Which of the films that contain scandium has the wanted ionisation energy

The ionisation energy of 10 films that contain scandium is not yet known. One with 5.66 eV, within 0.08 eV, is wanted. They are calculated one at a time with PBE in Quantum ESPRESSO 7.5.

The table below gives the band gap of each candidate, taken from earlier calculations.

| candidate | crystal structure | film | band gap (eV) |
|---|---|---|---|
| Sc4AlN5(110) | I4/mmm | 6.7 Å | 0.557 |
| ScH2Cl(11-20) | P6/mmm | 3.6 Å | 2.465 |
| Sc2AlN3(110) | I4/mmm | 8.8 Å | 0.782 |
| ScSnSe2I(100) | I-4m2 | 4.5 Å | 1.648 |
| YScO3(100) | Pnma | 5.7 Å | 3.119 |
| YSc4N5(100) | C2/m | 9.4 Å | 0.652 |
| Sc4AlInN6(010) | Cmmm | 6.7 Å | 0.999 |
| Sc3Al2N5(010) | Immm | 6.6 Å | 0.822 |
| Sc2InN3(001) | Immm | 14.5 Å | 0.400 |
| Sc4InN5(100) | I4/m | 14.4 Å | 1.142 |

Among films that contain scandium, those with a larger band gap mostly have a higher ionisation energy. Earlier results show this. The search uses it. First comes Sc4AlInN6(010), with an ionisation energy of 3.70 eV. That is too low. The next candidate has a larger band gap. It is ScH2Cl(11-20), at 2.465 eV, and it gives 6.54 eV. The result is above the target, so a crystal with a smaller band gap comes next. This is ScSnSe2I(100), with 1.648 eV. Its result is 5.72 eV. This is the crystal sought. The search took three runs.